**Screening crystals that contain silicon for a set value of volume per atom**

The task is to find, among 12 crystals that contain silicon, one with a volume per atom of 11.2 Å³ within 0.6 Å³. The volume per atom is calculated with PBEsol in CP2K, candidate by candidate.

Known mean atomic masses of the candidates:

```
candidate     structure  mean atomic mass (u)
Si7Ge3Sn2          P3m1                    54
SiGe3C2            P3m1                    45
YPd2Si2          I4/mmm                    72
NiPdSi     half-Heusler                    64
Ge2SiN4          spinel                    33
SiGeO4           Pmn2_1                    27
TiNiSi     half-Heusler                    45
SiO2             rutile                    20
Si5Ge6Sn          P-4m2                    58
SiGe                 Pm                    50
ZrHf2SiO8          Pmm2                    50
Hf2SiSnO8          Immm                    53
```

Among crystals that contain silicon, a higher mean atomic mass has mostly gone with a larger volume per atom in earlier results, and the choice follows this.

The first candidate is ZrHf2SiO8, with a volume per atom of 10.4 Å³. Too low. We move to a higher mean atomic mass and take Hf2SiSnO8 (53 u), which gives 11.3 Å³. This is the crystal that was looked for, and the search ends.